### Selecting from films with (110) faces by surface energy

The task is to find which of 9 films with (110) faces has a surface energy of 0.42 J/m², within 0.09 J/m². The surface energy is calculated for one candidate at a time, with vdW-DF-C09 in SIESTA. The following table gives the mean nearest-neighbour distance of every candidate, as found in earlier calculations.

```
candidate	crystal structure	film	mean nearest-neighbour distance (Å)
CdTe(110)	zinc blende	9.3 Å	2.7882
InSb(110)	zinc blende	11.5 Å	2.8387
Ga4Ni3(110)	C2/m	10.9 Å	2.3924
GaAs(110)	zinc blende	4.0 Å	2.4312
GaAgSe2(110)	I-42d	4.2 Å	2.4356
MgZnO2(110)	P4/mmm	4.3 Å	2.1172
MoSi2(110)	I4/mmm	6.8 Å	2.5665
InNi2Sn(110)	Heusler	4.5 Å	2.6632
V(110)	bcc	4.2 Å	2.3923
```

Within films with (110) faces, those with a larger mean nearest-neighbour distance have in earlier results mostly shown a lower surface energy, so the mean nearest-neighbour distance serves as a guide when choosing among the candidates.

For the first candidate, GaAs(110), the calculation gives 0.68 J/m².

The value is too high. A larger mean nearest-neighbour distance should help, so we take GaAgSe2(110), whose mean nearest-neighbour distance is 2.4356 Å, and obtain 0.43 J/m².

The search is thus finished after two runs, since this crystal is the one we set out to find.